## Finding the biaxial strain in the (11-20) plane that gives Cd2TeSe (P3m1) a chosen volume per atom

Which biaxial strain in the (11-20) plane brings the volume per atom of Cd2TeSe (P3m1) to 29.65 Å³, give or take 0.03 Å³? Runs with LDA in GPAW settle it. The available runs cover -1.5, -1, -0.5 and 0 % and nothing in between.

At −1 %, the first calculation yields 29.45 Å³. It is known that stretching a crystal usually gives it more volume. With the current value too low, the search moves to −0.5 % and obtains 29.59 Å³. The value moved toward the target without reaching it. Going further on, to 0 %, gives 29.72 Å³. The result for −0.5 % and the result for 0 % lie on either side of 29.65 Å³, and these two settings are neighbours, so nothing in between is available. Neither value is within the tolerance. The closest is 29.59 Å³, obtained with −0.5 %, and a straight line between the two results reaches the target at about −0.27 %.